# Finding a target minimum direct gap in crystals of space group P-43m

Which of 10 crystals of space group P-43m has a minimum direct gap of 1.29 eV, within 0.09 eV? We calculate the minimum direct gap one candidate at a time with LDA in ABINIT 10.8.3. The structures were relaxed beforehand with r2SCAN.

The mean atomic mass of each candidate is already known:

```
candidate  mean atomic mass (u)
GaAl3N4                    25.8
Si3As4                     54.8
Al3GaSb4                   79.7
Al4As3P                    45.5
Zn3BeS4                    41.7
MgZn3S4                    43.6
Mg3ZnO4                    25.3
Mg3ZnSe4                   56.8
GaAl3As4                   56.3
Zn3CdS4                    54.6
```

In crystals of space group P-43m, a smaller minimum direct gap mostly goes with a higher mean atomic mass, according to earlier results. This guides the search.

We start with GaAl3As4, which gives 1.13 eV. Too low. Next is Si3As4, whose mean atomic mass is lower, at 54.8 u. The result is 0.54 eV. For Si3As4, the value moved away from the target. The mean atomic mass does not explain everything, so we keep searching. Since the result is too low, the next candidate has a lower mean atomic mass: MgZn3S4, at 43.6 u, giving 2.13 eV. The linear estimate is a mean atomic mass of about 49.5 u. The closest remaining candidate is Al4As3P, at 45.5 u, which gives 1.26 eV. This crystal is the one we were looking for.